## Dependence of the density of SiGe5N8 (I-4) on the biaxial strain in the (001) plane and choice of a working point

For SiGe5N8 (I-4), the biaxial strain in the (001) plane is to be found at which the density comes to 5.428 g/cm³ ± 0.005 g/cm³. Each setting is calculated with PET-MAD-S 1.6 in UPET. Calculations are available only at the following settings: -0.75, 0, +0.75 and +1.5 %.

Run 1 is made at 0 %. It gives 5.461 g/cm³. Because stretching a crystal usually lowers its density, a result that is too high tells us which side to search next. The protocol takes +0.75 % and obtains 5.425 g/cm³. That is within the tolerance, and no further run is needed.